Among 11 crystals that contain lead, we look for one with an effective electron mass of 0.784 mₑ, within 0.020 mₑ. The effective electron mass is calculated with PBE in CP2K 2026.2 for one candidate after another.

Earlier calculations give the following values of band gap for the candidates.

```
candidate     structure  band gap (eV)
Cs2Pb2I3Br3        Pmmm           1.37
HfGePb2N4            Cm           1.80
CsPbICl2         P4/mmm           1.57
BaZrSnPbO6         P4mm           1.97
NbPb2AsO6          Amm2           1.62
CaHf2PbO6          Pmm2           3.23
Pb6TeSe4S         P-6m2           0.82
PtPbCl6            R-3m           1.41
Sr2HfPbO6        P4/mmm           0.44
GaPb3PO7         P6_3mc           2.49
Cs7RbPb2Cl12        R32           4.31
```

To choose the next candidate, we use a trend seen in earlier results for crystals that contain lead: where the band gap is larger, the effective electron mass is mostly larger as well.

Our first candidate, NbPb2AsO6, has an effective electron mass of 0.504 mₑ. The result is below the target. We therefore try GaPb3PO7, with a larger band gap of 2.49 eV, and obtain 0.563 mₑ. The value lies below the target. Moving to a larger band gap, we calculate CaHf2PbO6, whose band gap is 3.23 eV, and get 0.784 mₑ. That is close enough to the target of 0.784 mₑ, so this crystal is our answer.